Among 16 films with (11-20) faces, a crystal with a surface energy of 3.117 J/m² ± 0.100 J/m² is sought. Candidates are calculated one after another using UPET at the PET-MAD-S 1.6 level.

The following values of mean nearest-neighbour distance were taken from earlier calculations on the candidates.

```
candidate,crystal structure,film,mean nearest-neighbour distance (Å)
GaInN2(11-20),R-3m,6.3 Å,2.00
AlGaSbAs(11-20),R3m,10.6 Å,2.49
Cd3HgTe3Se(11-20),R3m,11.3 Å,2.74
NbCrC2(11-20),P-6m2,8.7 Å,2.02
MgHgTeSe(11-20),P3m1,8.9 Å,2.62
GePb2C(11-20),R3m,4.1 Å,2.32
TiNbCN(11-20),R3m,7.7 Å,2.08
Sr2N(11-20),R-3m,3.9 Å,2.35
AlIn3P4(11-20),P3m1,10.2 Å,2.46
Cd2PI(11-20),P3m1,8.7 Å,2.58
K4BeAsP(11-20),R3m,8.5 Å,2.68
YSi2(11-20),P6/mmm,10.2 Å,2.57
In3AsPN(11-20),P3m1,6.0 Å,2.34
Nb2BP(11-20),P6_3/mmc,6.7 Å,2.29
WMoC2(11-20),P-6m2,5.8 Å,2.08
CuScO2(11-20),P6_3/mmc,4.9 Å,1.87
```

Among films with (11-20) faces, a larger mean nearest-neighbour distance has mostly been found together with a lower surface energy in earlier results, and the search is guided accordingly.

1. K4BeAsP(11-20) was calculated first and yielded 0.375 J/m².
2. To bring the value up, the next pick had a smaller mean nearest-neighbour distance. It was TiNbCN(11-20), whose mean nearest-neighbour distance was 2.08 Å, and the result was 3.181 J/m².

This is within the tolerance of the target, so this crystal is the one sought, and the search was ended after two runs.